We want to find the biaxial strain in the (010) plane at which SrBiIO2 (Cmcm) has a mean nearest-neighbour distance of 2.5278 Å, give or take 0.0009 Å. To get there, we run PBEsol in the unnamed plane-wave code. We can only run it at -1, -0.5, 0, +0.5 and +1 %, so those are the settings to pick from.

We start at +0.5 % and get 2.5323 Å. So far the result is too high. The physics helps here: stretching a crystal usually moves its atoms apart. Following that, we pick -0.5 %, which comes out at 2.5234 Å. The linear estimate from the last two runs puts the target at about -0.01 %. At 0 %, the nearest option, we get 2.5278 Å. So we're within the tolerance, and that ends the search.